Picking a crystal from the crystals of space group P-3m1 by its bulk modulus

I want to find which of 12 crystals of space group P-3m1 has a bulk modulus of 255.10 GPa, within 8.00 GPa. I calculate the bulk modulus for one candidate at a time with PET-MAD-S 1.6 in UPET 0.3.1.

The volume per atom for every candidate is known from previous runs. Here they are:

```
candidate    volume per atom (Å³)
Ti3Al2Mo3C4                  12.4
SrHfBr2                      24.8
Ti3Ta3Al2C4                  12.9
AlIn2Sb3                     26.5
Hf6CN5                       11.8
K3Mg2CdF9                    13.8
V3WC4                         9.5
TiNbN2                       10.1
Ti3Mo3C2N4                   10.2
BaCd2As2                     27.7
Ba3TiSn2O9                   13.7
Hf3TaNb2C6                   11.7
```

I go by a trend among crystals of space group P-3m1: a larger volume per atom usually comes with a lower bulk modulus.

1. Starting with Ti3Ta3Al2C4, I get a bulk modulus of 160.46 GPa.
2. That is too low, so next is a crystal with a smaller volume per atom: V3WC4, at 9.5 Å³. It gives 256.85 GPa.

Close enough to 255.10 GPa. This is the one.